For AlB5N6 (R32), the strain along [11-20] under uniaxial stress is to be found at which the mean nearest-neighbour distance comes to 1.4889 Å ± 0.0006 Å. Each setting is calculated with PBE+D3(BJ) in VASP. We can perform runs at -1.6, -0.8, 0, +0.8 and +1.6 %, but at no other settings.

The first run, at 0 %, gives 1.4867 Å.
The present result is too low, and stretching a crystal usually moves its atoms apart. This points to +1.6 % as the next setting. There the value comes out at 1.4901 Å.
The last two runs, joined by a straight line, point to roughly +1.04 %. The closest setting that can be used is +0.8 %, and it yields 1.4885 Å.
This value satisfies the tolerance, so the protocol stops at this point.